**LiGa4Fe6 (R-3m): adjusting the biaxial strain in the (0001) plane to reach a given volume per atom**

In this exercise we ask at which biaxial strain in the (0001) plane the volume per atom of LiGa4Fe6 (R-3m) reaches 12.4 Å³, within 0.1 Å³. We answer the question with PBEsol calculations in GPAW 26.7.0. The set of possible settings is fixed: runs can be made at -4.5, -3, -1.5 and 0 %, but not at any other value.

The first calculation, at 0 %, yields 12.7 Å³.

Our current result is too high, and we know that stretching a crystal usually gives it more volume. This tells us which side of the range to search, and the next run, with -1.5 %, gives 12.4 Å³. This lies within the tolerance of the target, so the search ends here.